# Search over share of Pd replaced by Ni for a wanted volume per atom of Pd4Pt2Si3 (Amm2)

It was to be found at which share of Pd replaced by Ni the volume per atom of Pd4Pt2Si3 (Amm2) comes to 12.82 Å³, within 0.10 Å³. For this, calculations were run with PBE in CP2K. The settings at which runs are possible are limited to 0, 25, 50, 75 and 100 %.

At 75 %, the first run gave 13.32 Å³. Too high a value was obtained, and one run does not show which way to go. A second run at 100 % gave 12.79 Å³. The target of 12.82 Å³ is met within the tolerance, so no further runs were needed. Exactly 12.82 Å³ would be obtained at about 98.6 %, as estimated by interpolation between the runs.